To find the share of Bi replaced by Sb for which the volume per atom of GaBi (P4/nmm) equals 26.072 Å³ within 0.080 Å³, we run a series of PBE calculations in the unnamed plane-wave code. The choice is restricted to the settings 0, 25, 50 and 100 %, since runs are possible at these values only.

A first calculation at 50 % yields 26.815 Å³. The result lies above the target. To learn which way to go, we add a run at 0 %, which gives 27.545 Å³.

The result went in the wrong direction. A run at 100 %, on the other side, gives 26.026 Å³. That is within the tolerance, so the search stops here.